## Crystals of space group R3: selection by band gap

Sought: a crystal, out of 9 crystals of space group R3, whose band gap is within 0.1 eV of 1.5 eV. Method: PW91. Program: PySCF. One candidate per run. Structures: relaxed with PBEsol prior to the calculations reported here.

Known mean atomic mass of the candidates:

| candidate | mean atomic mass (u) |
|---|---|
| Al3GaO6 | 25 |
| Sc3BiO6 | 44 |
| ZnCdGe2O6 | 42 |
| Zn6TeSeS4 | 61 |
| ZnCdSn2O6 | 51 |
| Al3BiO6 | 39 |
| ZnCdSi2O6 | 33 |
| ScAl2GaO6 | 26 |
| Sc2AlBiO6 | 42 |

In earlier results for crystals of space group R3, mean atomic mass and band gap mostly move in opposite directions, with a higher mean atomic mass corresponding to a smaller band gap. Candidates are chosen accordingly.

Sc3BiO6 is taken first. Result: 3.0 eV. The result is too high. Zn6TeSeS4, with a higher mean atomic mass of 61 u, follows and gives 1.5 eV. This meets the target within the tolerance, and the search among the crystals ends here.